Tuning the minimum direct gap of MgCdW2O8 (P2) by strain along [001] under uniaxial stress

At which strain along [001] under uniaxial stress does the minimum direct gap of MgCdW2O8 (P2) come to 3.47 eV, within 0.01 eV? We answer this with r2SCAN calculations in VASP. Calculations are available only at 0, +1.2, +2.4 and +3.6 %.

We begin at +1.2 %, which gives 3.55 eV.

Since the result exceeds the target and the direction of change is not yet known, a second run follows at +3.6 %, yielding 3.47 eV.

This result lies within the tolerance, which ends the search after two runs.